# How the share of Al replaced by In can be chosen to give GaAlN2 (P3m1) a required volume per atom

We wish to determine the share of Al replaced by In that brings the volume per atom of GaAlN2 (P3m1) to 12.986 Å³, to within 0.200 Å³. The calculations are made in SevenNet 0.13.0 with SevenNet-0+D3(BJ). It should be kept in mind that runs are possible at 0, 33.3, 66.7 and 100 % and at no other settings.

At 0 %, the calculated value is 10.938 Å³.

With the first run at an end of the range and its result too low, the remaining candidates lie on one side. 66.7 % is run next and gives 12.624 Å³.

We moved the right way, but not far enough. The next run is therefore at 100 %, further on, and gives 13.582 Å³.

No available setting gives a result within the tolerance. The neighbouring settings 66.7 % and 100 % give results on either side of the target of 12.986 Å³, yet both miss it. Of these, 66.7 % comes closest, with 12.624 Å³. Interpolating linearly between them, we would expect the target at about 79 %.

Each run mentioned in this section appears in the table below, in chronological order.

```
share replaced (%)  volume per atom (Å³)
0                                 10.938
66.7                              12.624
100                               13.582
```